The question here is which of 10 crystals of four elements has a band gap of 2.875 eV, to within 0.100 eV. I calculated the band gap of the candidates one after another with r2SCAN+rVV10, using the unnamed plane-wave code. Earlier calculations provide the formation energy for each of the candidates. These values are collected in the table below.

```
candidate,formation energy (eV/atom)
HfTi2GeO8 (Pmm2),-2.95
Al3GaInSb5 (R3m),-0.21
Sc2GeTe2S2 (Imm2),-1.21
ScFeBi2O6 (R3),-2.06
Co2IrRuSi8 (Pmmm),-0.41
TaSn2SeS5 (Cm),-0.75
MgZnSn2O6 (R3),-2.09
ZrSn2Pb3O9 (Pmm2),-2.01
SrCuSeO (Cmcm),-1.47
SrHfAl2O6 (P4/mmm),-3.28
```

The choice of candidates was guided by earlier results for crystals of four elements, in which a higher formation energy was mostly accompanied by a smaller band gap.

My first calculation was for MgZnSn2O6, giving 2.717 eV. With the result too low, I selected HfTi2GeO8, which has a lower formation energy of -2.95 eV/atom. It yielded 2.811 eV. With this result inside the tolerance, I identified this crystal as the one sought.